This search looks for the strain along [001] under uniaxial stress that gives SiC (zinc blende) a volume per atom of 10.52 Å³, allowing 0.01 Å³. All runs are done in MACE with MACE-MPA-0. For this search, runs are limited to -1, 0, +1 and +2 %.

At 0 %, the first calculation yields 10.55 Å³. −1 % is chosen next because the value so far is too high and stretching a crystal usually gives it more volume. It gives 10.51 Å³. The result matches 10.52 Å³ within the tolerance. The search ends here.